Among 12 crystals that contain bromine, the crystal with an effective hole mass of 0.91 mₑ, within 0.05 mₑ, was searched for by calculating candidates individually with PBEsol in VASP 6.6.1. Prior calculations have established the band gap of all the candidates, and we summarise them as follows.

```json
[
  {"candidate": "Cs2CdPbBr3Cl3", "structure": "Pmmm", "band gap (eV)": 0.9},
  {"candidate": "Rb2BrClO6", "structure": "Cm", "band gap (eV)": 3.9},
  {"candidate": "Cs3P2BrCl8", "structure": "C2/m", "band gap (eV)": 1.9},
  {"candidate": "Cs2Pb2IBr5", "structure": "Cmmm", "band gap (eV)": 1.5},
  {"candidate": "Cs2ZnPbBr6", "structure": "P4/mmm", "band gap (eV)": 0.7},
  {"candidate": "ZnSnBr6", "structure": "R-3", "band gap (eV)": 0.8},
  {"candidate": "Cs2Pb2IBr2Cl3", "structure": "Pmm2", "band gap (eV)": 1.5},
  {"candidate": "KLi3Br4", "structure": "Pm-3m", "band gap (eV)": 4.1},
  {"candidate": "CsPbIBr2", "structure": "Imma", "band gap (eV)": 1.3},
  {"candidate": "Cs2TeBr6", "structure": "Fm-3m", "band gap (eV)": 1.9},
  {"candidate": "Ca2AsBr", "structure": "R-3m", "band gap (eV)": 1.3},
  {"candidate": "KMgHBr2", "structure": "Pmmm", "band gap (eV)": 3.9}
]
```

Among crystals that contain bromine, earlier results show that a larger band gap generally goes with a larger effective hole mass. This trend guided the choice of candidates. The initial candidate was Ca2AsBr, whose effective hole mass came out at 0.54 mₑ. To raise the value, a candidate with a larger band gap was selected. Cs3P2BrCl8, with 1.9 eV, gave 0.91 mₑ. This crystal thus satisfies the target of 0.91 mₑ and concludes the search.